Setting the thickness of a film with (110) faces to get the target band gap for BeSiAs2 (I-42d)

My goal was a band gap of 0.643 eV for BeSiAs2 (I-42d), within 0.020 eV, by adjusting the thickness of a film with (110) faces. I did the calculations in GPAW 26.7.0 at the r2SCAN level. Any run I do has to be at one of 3.8, 7.5, 11.3 and 15.1 Å, as no other settings are possible.

The first calculation was at 7.5 Å. It came out at 0.750 eV. That is too high, and from one run I couldn't tell which way to go, so I tried 3.8 Å next. It gave 1.525 eV. That moved away from the target. I switched to 11.3 Å, on the other side, and got 0.701 eV. The last step went the right way but not far enough, so I went on to 15.1 Å. It gave 0.650 eV. This is close enough to 0.643 eV, and the search ended with that run.